**Finding a wanted formation energy among crystals that contain titanium**

We search 10 crystals that contain titanium for a formation energy of -1.59 eV/atom, within 0.05 eV/atom. Each candidate is calculated in turn with PBEsol in VASP. The volume per atom of each candidate is known from earlier calculations:

```
candidate,structure,volume per atom (Å³)
TiNbN2,R-3m,9.901
Hf3Ti3Al2Pt,Amm2,18.147
TiCrAsC,R3m,12.027
TiTaN2,P3m1,12.332
TiC2O6,C222,11.366
Ti4PdPt3Ge4,P-43m,17.204
Ti2FeSeS3,Cm,15.129
HfTi4NbN6,P3m1,9.860
Ti2RuOs,Heusler,14.231
Ti3Ni2,P-3m1,14.801
```

For crystals that contain titanium, a larger volume per atom mostly goes with a higher formation energy. The choice of candidate follows this.

The search begins with Ti4PdPt3Ge4. The calculated formation energy is -0.84 eV/atom. The value is above the target, so we pick a smaller volume per atom. Ti2RuOs has 14.231 Å³ and gives -0.74 eV/atom. This goes against the rule of thumb: Ti2RuOs moved the value away from the target. So the volume per atom alone does not decide it. We continue. To bring the value down, a crystal with a smaller volume per atom is chosen. This is TiNbN2 (9.901 Å³), which gives -1.60 eV/atom. This is the crystal sought. The search ends after three runs.